### Search over share of In replaced by Al for a given density of InSb (rock salt)

The aim is to find the share of In replaced by Al at which the density of InSb (rock salt) reaches 5.60 g/cm³, within 0.08 g/cm³. This is determined from PET-OMat-S calculations in UPET. The available settings are limited to 0, 25, 50, 75 and 100 %.

At 100 %, the first calculation gives 5.20 g/cm³.

Starting from an extreme setting gave a value that is too low. That leaves settings on one side only, and the next run, with 50 %, gives 6.04 g/cm³.

From a straight line through the two latest points, the target lies at about 76 %. At 75 %, the nearest setting, the result is 5.62 g/cm³.

This is within the tolerance, and the search ends here.